The exercise asked which of 9 films that contain gallium had an ionisation energy of 7.20 eV, within 0.02 eV. The ionisation energy was calculated with LDA in GPAW, one candidate at a time. Before the search, we gathered the band gap of each candidate from earlier calculations:

```
candidate,crystal structure,film,band gap (eV)
GaCuSe2(110),I-42d,3.9 Å,1.8
AlGaO3(100),C2/m,11.5 Å,3.2
GaAlP2(100),Pmn2_1,7.7 Å,1.8
GaP(110),zinc blende,7.7 Å,1.1
AlGaSbAs(11-20),P3m1,4.1 Å,1.6
AlGa4As5(010),Cm,6.0 Å,0.1
GaInTe2(11-20),R-3m,4.2 Å,0.4
Ga3AsP2(010),Imm2,17.5 Å,0.8
GaSb(110),zinc blende,12.8 Å,0.4
```

For films that contain gallium, earlier results indicated that a larger band gap mostly went with a higher ionisation energy. We used this to choose among the candidates.

A first run was made for GaCuSe2(110), giving 5.77 eV. Since the value was below the target, the search moved to a larger band gap with AlGaO3(100), at 3.2 eV, which gave 7.20 eV. The result was within the tolerance of the target, which identified this crystal as the one sought.